## A crystal with a set ionisation energy among films with (001) faces

Goal: find among 11 films with (001) faces one with an ionisation energy of 5.2 eV within 0.1 eV. Candidates are calculated one after another using PBE in Quantum ESPRESSO.

The following table gives the band gap of each candidate. All values come from earlier calculations.

| candidate | crystal structure | film | band gap (eV) |
|---|---|---|---|
| NaBr(001) | rock salt | 15.1 Å | 4.142 |
| Y2HfO5(001) | Cmcm | 16.3 Å | 3.074 |
| Ta3N5(001) | Cmcm | 10.3 Å | 1.259 |
| Si2Ge(001) | C2/m | 19.2 Å, H-capped | 0.763 |
| LiO2(001) | Pnnm | 5.3 Å | 0.382 |
| ScNbO4(001) | I4_1/a | 5.3 Å | 3.735 |
| MgSiO3(001) | Pnma | 4.8 Å | 3.314 |
| ZnBi2O6(001) | P4_2/mnm | 5.0 Å | 0.425 |
| ZnSb(001) | Pbca | 12.3 Å | 0.288 |
| ZrO2(001) | P4_2/mnm | 8.2 Å | 2.987 |
| Sc2InN3(001) | – | 14 Å, In at the surface | 0.251 |

The search relies on earlier results for films with (001) faces. In these, the ionisation energy is mostly higher where the band gap is larger.

1. The first candidate is NaBr(001). Its ionisation energy comes out as 6.4 eV.
2. That is too high. Next comes a crystal with a smaller band gap: ZrO2(001), at 2.987 eV. It gives 5.2 eV.

This is the crystal that was looked for. The search ends here.